Selecting a crystal from crystals of space group R-3m that contain oxygen by its band gap

To find the crystal among 8 crystals of space group R-3m that contain oxygen whose band gap is 0.400 eV, within 0.100 eV, the candidates were calculated one by one with Quantum ESPRESSO 7.5 at the r2SCAN level. The crystal structures used here had already been relaxed with PBE before these calculations were carried out.

Each candidate is listed below together with its mean atomic mass, which was known in advance.

| candidate | mean atomic mass (u) |
|---|---|
| LiCoO2 | 24.47 |
| CuAg7O4 | 73.55 |
| Cs2O | 93.94 |
| Mg3Zn2O5 | 28.37 |
| NaCoO2 | 28.48 |
| La4HfTi3O14 | 50.08 |
| Rb2O | 62.31 |
| BaMgC2O6 | 28.17 |

Since earlier results for crystals of space group R-3m that contain oxygen show that a higher mean atomic mass generally comes with a smaller band gap, this was used as a guide in the search. The search begins with Mg3Zn2O5, for which the calculation gives 3.370 eV. This is too high, so the next candidate should have a higher mean atomic mass: CuAg7O4, with a mean atomic mass of 73.55 u, which gives 0.165 eV. The last two results give a straight line that reaches the target at a mean atomic mass of roughly 70.24 u, and Rb2O, whose mean atomic mass of 62.31 u is nearest among those left, gives 0.407 eV. Since this result lies within the tolerance, this crystal is the one being looked for, and the search was complete after three runs.